**Target effective hole mass among crystals that contain caesium**

The task is to find, among 8 crystals that contain caesium, a crystal with an effective hole mass of 4.192 mₑ, within 0.100 mₑ. Candidates are calculated one at a time with PBE+D3(BJ) in VASP 6.6.1. The crystal structures had been relaxed beforehand with PBEsol. Previously calculated values of minimum direct gap are as follows.

| candidate | minimum direct gap (eV) |
|---|---|
| Cs2S3 (Cmc2_1) | 1.469 |
| CsRbPb2Cl6 (P4/mmm) | 1.948 |
| Cs2Pb2Br3Cl3 (P-4m2) | 1.735 |
| CsRbPb2I6 (P4/mmm) | 1.226 |
| CsRbPb2Br6 (P4/mmm) | 1.515 |
| Cs2AgBiIBr5 (I4mm) | 2.172 |
| CsRbPb2F6 (P4/mmm) | 2.788 |
| CsCSN (Pnma) | 4.252 |

The choice of candidates follows a trend seen in earlier results for crystals that contain caesium, where a larger minimum direct gap mostly goes with a larger effective hole mass.

For Cs2Pb2Br3Cl3, the first candidate, the effective hole mass comes out as 0.165 mₑ. This is below the target, so the next candidate has a larger minimum direct gap: CsCSN, with a minimum direct gap of 4.252 eV. It gives 4.256 mₑ. This lies inside the tolerance, which identifies this crystal as the one sought.